Which biaxial strain in the (100) plane gives Si2SnO6 (C2) an in-plane stress of 1.3 GPa, within 0.1 GPa? Calculations with PBEsol in GPAW 26.7.0 will tell us. Here the choice is fixed in advance: a run is possible at -2.4, -1.2, +1.2 and +2.4 % and at no other setting.

Our first run is at -1.2 %, and it returns -0.7 GPa. So far the result is too low. We know that more stretching needs more tensile stress. That points us to +2.4 %, which comes out at 1.3 GPa. That is within the tolerance, so we stop.